Candidates for a target density among crystals of three elements

Target: a density of 6.6 g/cm³, within 0.1 g/cm³, among 11 crystals of three elements. Each candidate is calculated separately with PBE in the unnamed code. For all candidates the mean atomic mass is available in advance, as listed below.

| candidate | structure | mean atomic mass (u) |
|---|---|---|
| ZrSnI | P4/nmm | 112.28 |
| V3NiMo | Pm-3m | 61.49 |
| Zr2BiN2 | P4/mmm | 83.89 |
| Zn5BeO6 | Pmmm | 35.99 |
| HfMoTe6 | P-31m | 130.00 |
| NbAl2F3 | P-6m2 | 33.98 |
| KMgF3 | P4/mmm | 24.08 |
| Na3SF | Pm-3m | 24.01 |
| Be3Cd2O3 | P3m1 | 37.48 |
| Zr2Si2C | P-4m2 | 50.13 |
| Ga3InO3 | P3m1 | 53.14 |

For crystals of three elements, earlier results indicate that the density is mostly higher when the mean atomic mass is higher. This is used to select candidates.

1. The search begins with NbAl2F3, for which the calculated density is 3.6 g/cm³.
2. This is too low, so a crystal with a higher mean atomic mass is next: ZrSnI, with a mean atomic mass of 112.28 u. It gives 6.7 g/cm³.

This is within the tolerance of the target, so this crystal is the one sought.